The question addressed here is at which biaxial strain in the (010) plane the minimum direct gap of WMo3Te8 (Imm2) reaches 0.97 eV, within 0.01 eV, and calculations with VASP 6.6.1 at the r2SCAN+rVV10 level are used to answer it. Because runs can be performed only at -0.75, 0, +0.75 and +1.5 %, the discussion that follows is confined to these settings.

A calculation at −0.75 % provides the starting value of 1.07 eV. A value that is too high at the very end of the range leaves only the settings on one side to be tried, and the search accordingly moved to 0 %, where the result was 1.03 eV. Since the change so far is in the right sense but too small, the calculation is repeated further along at +1.5 % and yields 0.91 eV. Linear estimation from the two most recent results places the target near +0.75 %. The closest setting on offer is +0.75 %, where the result is 0.97 eV. Since this meets the target of 0.97 eV within the tolerance, the search ended here, having required four runs in all.